Problem: find the biaxial strain in the (0001) plane for which the minimum direct gap of ZnBeO2 (P3m1) equals 2.01 eV within a tolerance of 0.01 eV. Calculations use PBEsol in Quantum ESPRESSO. The geometries used here come from an earlier relaxation with PBE. Consider only -1.5, -0.75, 0, +0.75 and +1.5 %, since runs at any other setting are not possible here.

At +1.5 %, the calculation yields 2.13 eV. At the outermost setting the value is too high. The remaining candidates all lie on one side, and the next is +0.75 %. This run gives 2.11 eV. The change was in the right direction but insufficient. Continuing to 0 % gives 2.08 eV. A straight line through the last two runs reaches the target at about -1.75 %. The nearest available setting is -1.5 %, which gives 2.02 eV. This meets the target of 2.01 eV within the tolerance. The search ends after four runs.

The following table lists each run in turn, from first to last.

| strain (%) | minimum direct gap (eV) |
|---|---|
| 1.5 | 2.13 |
| 0.75 | 2.11 |
| 0 | 2.08 |
| -1.5 | 2.02 |